Search over strain along [001] under uniaxial stress for the target density of Si3Ge2PbC2 (Cmm2)

This search looks for the strain along [001] under uniaxial stress at which the density of Si3Ge2PbC2 (Cmm2) comes to 5.539 g/cm³, within 0.004 g/cm³, using PBE in VASP. We can run calculations only at -3, -2, -1 and 0 %.

A first run at 0 % returns 5.509 g/cm³. The current result is too low, and stretching a crystal usually lowers its density. The next run therefore uses -1 % and yields 5.537 g/cm³. With the result inside the tolerance around the target of 5.539 g/cm³, the search finishes after two runs.